I looked for the pressure that brings the density of ScSn2BiO6 (Imm2) to 6.492 g/cm³, within 0.030 g/cm³, using PBE in VASP and trying one setting after another. Runs are possible only at 0, 2, 4 and 6 GPa, so that is the set of settings to choose from.

The first run, at 0 GPa, gave 6.309 g/cm³.

Since the value was too low and pressure raises the density, the sensible next step was 2 GPa. It gave 6.513 g/cm³. Since this lies within the tolerance, the search was complete after two runs.